Looking through crystals of space group R-3 that contain fluorine for the right refractive index

Which of these 10 crystals of space group R-3 that contain fluorine has a refractive index of 1.416, within 0.004? We calculate the refractive index one candidate at a time with r2SCAN in the unnamed plane-wave code.

For each candidate, the band gap is known from calculations done before. The values are:

```
candidate  band gap (eV)
MgHfF6             8.370
RbBiF6             3.873
NbGaF6             3.584
RbAsF6             6.646
RbPF6              8.566
TiZnF6             4.630
ScInF6             6.910
RbSbF6             6.274
HfZnF6             6.891
ZrZnF6             6.643
```

For crystals of space group R-3 that contain fluorine, past results suggest that a lower refractive index usually comes with a larger band gap. We pick candidates with that in mind. Our first calculation, for RbAsF6, gives 1.403. That is too low, so we moved to a crystal with a smaller band gap: RbSbF6, at 6.274 eV. It gives 1.418. So this is the crystal we were looking for, and the search ends after two runs.